I look for the pressure at which the band gap of K2BaGeO4 (I-4) comes to 3.39 eV, within 0.05 eV, using PBEsol in VASP. The available settings are 0, 3, 6 and 12 GPa, and I have no runs between them.

The first run, at 0 GPa, gives 2.84 eV. The first run uses the setting at one end of the range and gives a value that is too low. Only settings on one side remain, so 3 GPa comes next. It gives 3.16 eV. A linear estimate from the last two runs puts the target near 5.2 GPa, so I run at 6 GPa, the closest available setting. It gives 3.30 eV. The last step helped but not enough, so I go on to 12 GPa, which gives 3.53 eV. The closest result I obtained is 3.30 eV, for 6 GPa. It is not within the tolerance of the target. The neighbouring settings 6 GPa and 12 GPa bracket 3.39 eV, and a straight line between their results crosses it at about 8.3 GPa.